For TaNbP2 (P-6m2), the biaxial strain in the (0001) plane is sought at which the density equals 8.880 g/cm³ within 0.010 g/cm³. The search uses PBEsol as implemented in GPAW. Runs may be carried out at 0, +0.75, +1.5 and +2.25 %, and at no other settings.

A first calculation at 0 % returns 8.964 g/cm³. The value so far is too high. Since stretching a crystal usually lowers its density, the next setting lies on the side this indicates, and +1.5 % gives 8.797 g/cm³. Fitting a straight line to the last two results puts the target at roughly +0.75 %. The closest setting that can be used is +0.75 %, and it gives 8.880 g/cm³. That lies within tolerance of the target of 8.880 g/cm³, and the search stops after three runs.